Goal: a band gap of 4.433 eV (within 0.020 eV) for NbAlO4 (P-4m2), reached by changing the pressure. Calculations were done with GLLB-SC in GPAW. All calculations started from structures that had been relaxed with PBE. Runs were only possible at 0, 5, 10 and 20 GPa.

Starting at 0 GPa, we obtained 4.218 eV. After the first run at the end of the range gave too low a value, the only settings left were on one side of it. We ran 5 GPa next. The result was 4.301 eV. From a linear estimate through the last two runs, the target lay at about 13.0 GPa. We ran the nearest available setting, 10 GPa, and got 4.375 eV. The step had been in the right direction but too small. A run further on, at 20 GPa, gave 4.487 eV. No setting met the target. 10 GPa and 20 GPa are neighbours among the available settings and their results bracket 4.433 eV, but neither was within the tolerance. The closest was 20 GPa, with 4.487 eV. A straight line between the two results reaches the target at about 15.2 GPa.